Aim: among 11 crystals that contain tin, find one with a band gap of 0.783 eV, within 0.040 eV. Candidates are calculated one by one with PW91 in SIESTA 5.4.2. Geometries come from an earlier relaxation with PBE. Each candidate's mean atomic mass is already available:

| candidate | structure | mean atomic mass (u) |
|---|---|---|
| Mg2SiSnN4 | I-4 | 31.43 |
| Ge2SnTe2Se | Cm | 99.69 |
| SrAl2SnO6 | R32 | 35.63 |
| Ni3Sn | Fm-3m | 73.70 |
| Ba3SrSn4O12 | P-42m | 58.32 |
| Hf3Ge2SnC2 | P3m1 | 102.93 |
| ZnCdSn2O6 | Cm | 51.12 |
| Ge3Sn5 | Cm | 101.43 |
| Zn3AlPt3Sn | Amm2 | 115.88 |
| Fe2SnPbO6 | R3 | 53.36 |
| Li5CdAg6Sn4 | Fmm2 | 79.32 |

Earlier results for crystals that contain tin show that a higher mean atomic mass mostly goes with a smaller band gap. This guides the choice of the next candidate.

1. First candidate: ZnCdSn2O6, with a band gap of 1.004 eV.
2. A higher mean atomic mass should lower the result. Candidate Ba3SrSn4O12 (58.32 u) gives 0.804 eV.

That matches the target within tolerance. The search ends with this crystal.